Finding the share of As replaced by Sb that gives AlAs (zinc blende) a chosen mean nearest-neighbour distance

For AlAs (zinc blende), a mean nearest-neighbour distance of 2.52 Å is targeted, with a tolerance of 0.01 Å. The share of As replaced by Sb is varied, and each setting is calculated with PBE in Quantum ESPRESSO 7.5. Each calculation must use one of the settings 0, 25, 50, 75 and 100 %. Settings outside this list are not available.

Starting at 100 %, the calculation returns 2.69 Å. The first run was made at an extreme setting. Its result was too high. This left only the settings on one side as candidates. The next choice was 50 %, which gave 2.56 Å. Following a straight line through the two latest results, the target should lie near 35 %. The run is made at 25 % and yields 2.52 Å. This result lies within the tolerance, so the search ends here.